Biaxial strain in the (001) plane and the volume per atom of Ba2TiSnO6 (P4/mmm)

Task: find the biaxial strain in the (001) plane at which Ba2TiSnO6 (P4/mmm) has a volume per atom of 13.54 Å³ (tolerance 0.03 Å³). Method: PBEsol, in Quantum ESPRESSO. Restriction: the setting is limited to 0, +1, +2 and +3 %.

The first run is at 0 % and gives 13.34 Å³.

The value is too low. Given that stretching a crystal usually gives it more volume, the appropriate next setting is +1 %. The run with +1 % gives 13.52 Å³.

The result lies within the tolerance around the target 13.54 Å³. The search stops after two runs.